Which of 14 crystals that contain nickel has an elastic constant C33 of 298.3 GPa, within 7.0 GPa? Candidates were calculated one after another with PET-OMat-S in UPET 0.3.1.

For each candidate, the table below lists the volume per atom from earlier calculations.

| candidate | volume per atom (Å³) |
|---|---|
| Ni2Cu3AgSn2 (R3m) | 14.668 |
| LuCoNiO4 (R3m) | 11.989 |
| Al5NiRu (R3m) | 14.686 |
| FeCoNi6 (R-3m) | 11.017 |
| VCo4Ni5 (P4/mmm) | 11.200 |
| Li4GaNi5 (P4/m) | 11.181 |
| Fe2CoNi2 (R3m) | 11.141 |
| In3Co3Ni2Pd4 (P3m1) | 14.853 |
| CoNi2Pt (R-3m) | 12.317 |
| Co6Ni5Rh (P3m1) | 11.187 |
| Co2NiMo2 (I4/mmm) | 12.795 |
| Mn2InNi4Sb (R-3m) | 13.804 |
| In2Ni2Pd (P3m1) | 16.934 |
| MnFe2Ni5Pt2 (P4mm) | 12.343 |

Earlier results for crystals that contain nickel show that those with a larger volume per atom mostly have a lower elastic constant C33, and this trend guided the choice of candidates.

With In3Co3Ni2Pd4 as the first candidate, the elastic constant C33 is 194.2 GPa.

Being too low, the value calls for a smaller volume per atom. For Co2NiMo2, with 12.795 Å³, the result is 296.9 GPa.

The search among crystals stopped here, with the sought crystal identified after two runs.